We looked for a crystal among 12 crystals of space group C2/m that contain oxygen whose refractive index is 1.586, within 0.010, calculating one candidate at a time using r2SCAN in the unnamed code.

For reference, here is the minimum direct gap of every candidate, taken from previous calculations.

| candidate | minimum direct gap (eV) |
|---|---|
| MgZn4O5 | 2.412 |
| Ba2LaTaO6 | 4.237 |
| LuNbO4 | 4.042 |
| Mg2SiGeO6 | 4.577 |
| Ga2O3 | 3.052 |
| Mg2TiGeO6 | 2.853 |
| Ba2Cu2O3 | 2.369 |
| ThZr2O6 | 5.207 |
| Mg2GeSnO6 | 3.202 |
| CaMg2Hg3O6 | 2.805 |
| HfGeO4 | 4.527 |
| Li2CO3 | 5.494 |

Within crystals of space group C2/m that contain oxygen, the minimum direct gap and the refractive index have mostly moved in opposite directions in earlier results: a larger minimum direct gap, a lower refractive index. That helps decide where to look.

1. Starting with ThZr2O6, the calculated refractive index is 2.041.
2. Since the value is too high, the next candidate should have a larger minimum direct gap. That is Li2CO3, at 5.494 eV, and it yields 1.588.

So this is the crystal we were after, and no further candidates need checking.